## Finding the biaxial strain in the (001) plane that gives Sr2ZrO4 (I4/mmm) the wanted volume per atom

For Sr2ZrO4 (I4/mmm), which biaxial strain in the (001) plane gives a volume per atom of 16.600 Å³ within 0.030 Å³? Calculations with RPBE in VASP 6.6.1 answer this. Runs are possible at 0, +0.8, +1.6 and +2.4 % only.

Start at 0 %. Result: 16.237 Å³. The value so far is too low. Since stretching a crystal usually gives it more volume, the next setting is +1.6 %. It gives 16.591 Å³. This is within the tolerance. The search ends after two runs.